At which biaxial strain in the (0001) plane does the density of WSiC2 (P3m1) come to 8.094 g/cm³, within 0.010 g/cm³? This is determined here with PBE calculations carried out in CP2K 2026.2. It should be kept in mind that the runs are restricted to the settings 0, +0.75, +1.5 and +2.25 %.

Starting at 0 %, the calculation returns 8.373 g/cm³. So far the value is too high. Since stretching a crystal usually lowers its density, the next setting should lie on the side that corrects this, and +0.75 % was chosen. It gave 8.280 g/cm³.

Drawing a straight line through the last two runs places the target near +2.25 %. The closest setting that can be used is +2.25 %, and there the result is 8.098 g/cm³. This result lies close enough to the target, so no further runs are needed.